Here is how I searched 8 crystals of three elements for an effective electron mass of 0.678 mₑ, to within 0.009 mₑ. Each candidate was calculated separately with PBE in Quantum ESPRESSO 7.5. From earlier calculations, the band gap of each candidate is already known:

| candidate | band gap (eV) |
|---|---|
| Na2HCl (R-3m) | 4.0 |
| K2PtH6 (Fm-3m) | 4.0 |
| SrCa2F6 (Immm) | 7.0 |
| GaIn2P3 (Cmc2_1) | 0.8 |
| RbLi3O2 (P-3m1) | 1.9 |
| Si2PbN4 (Pm) | 0.8 |
| Sc2Ge2O7 (C2/c) | 4.2 |
| Si3Ge2O10 (C2) | 4.4 |

I chose with one rule in mind: for crystals of three elements, earlier results show the band gap and the effective electron mass mostly rise together, so a larger band gap points to a larger effective electron mass. The first candidate was Si2PbN4. Its effective electron mass is 0.371 mₑ. Too low. Next I took Sc2Ge2O7, whose band gap is larger (4.2 eV), and got 0.598 mₑ. As the last result was too low, the search moved to a larger band gap and took Si3Ge2O10 (4.4 eV), giving 0.683 mₑ. So this one fits, and I did not need to look further.